Matching a target effective electron mass within a set of crystals of space group P-3m1

Here the search is over 13 crystals of space group P-3m1 for an effective electron mass of 0.41 mₑ, allowing 0.02 mₑ. The calculations are done one at a time with r2SCAN in VASP 6.6.1.

Here is the band gap for each candidate, taken from earlier calculations:

| candidate | band gap (eV) |
|---|---|
| CsAu3S2 | 2.4 |
| SnPb2Te2Se | 0.6 |
| HfSiO4 | 4.4 |
| Y3Sc2InN6 | 0.9 |
| Cs3Sr2PbCl9 | 5.0 |
| Mg3Se2S | 2.5 |
| Hf2GeN4 | 0.8 |
| Ca2AsF | 0.4 |
| Hf2SeN2 | 0.9 |
| Mg2GeO4 | 4.2 |
| BaSrCd4As4 | 0.7 |
| Sc2InN3 | 1.4 |
| SrCa2N2 | 2.1 |

To choose the next candidate, it helps that for crystals of space group P-3m1 a larger band gap has mostly gone with a larger effective electron mass in earlier results. I started with Sc2InN3, whose effective electron mass comes out as 0.54 mₑ. Too high, so the next choice is SnPb2Te2Se, whose band gap is smaller at 0.6 eV. The result is 0.14 mₑ. That falls short, so the next candidate is Hf2SeN2, with a larger band gap of 0.9 eV. Its result is 0.42 mₑ. With 0.42 mₑ, Hf2SeN2 is within tolerance, and the search stops after three runs.